**Finding the biaxial strain in the (0001) plane that gives Nb3WMo3 (R3m) a set density**

The task: find the biaxial strain in the (0001) plane that gives Nb3WMo3 (R3m) a density of 10.051 g/cm³, within 0.020 g/cm³. We calculate with r2SCAN in VASP. Only a fixed set of settings is available: 0, +1, +2 and +3 %.

Run one uses 0 % and yields 10.400 g/cm³. Our current result is too high. Because stretching a crystal usually lowers its density, we choose +2 % next. That run gives 10.154 g/cm³.

Fit a straight line to the last two points. It predicts the target at about +2.8 %. At +3 %, the nearest setting, we obtain 10.049 g/cm³. This meets the target. At +3 % the value is 10.049 g/cm³, close enough to 10.051 g/cm³. The search takes three runs.